**Finding the biaxial strain in the (111) plane that gives Ir (fcc) the volume per atom we want**

This example shows how to search for the biaxial strain in the (111) plane that brings the volume per atom of Ir (fcc) to 14.25 Å³, within 0.02 Å³. Each run is a PBE calculation in CP2K. Only the following settings are available for the runs: -0.75, 0, +0.75 and +1.5 %.

Starting at 0 %, we obtain 14.43 Å³. At the moment the value is too high. It helps to recall that stretching a crystal usually gives it more volume. Following this, we choose -0.75 %, and the result is 14.26 Å³. That falls within the tolerance, and the search is complete.